Using VASP with PBE, we search for the strain along [010] under uniaxial stress that brings the band gap of Zn5Cd3Se3S5 (Cm) to 1.086 eV within 0.004 eV. The accessible settings are restricted to -0.8, 0, +0.8 and +1.6 %.

Starting from +0.8 %, the calculation gives 1.114 eV. This is too high, and one run does not show which direction lowers it. A second run at -0.8 % gives 1.057 eV. Linear estimation from the two latest runs gives about +0.01 %. The nearest available setting is 0 %, which returns 1.088 eV. The result is close enough to the target of 1.086 eV, so no further runs are needed.

Below, the runs appear in the order in which they were made.

```
strain (%),band gap (eV)
0.8,1.114
-0.8,1.057
0,1.088
```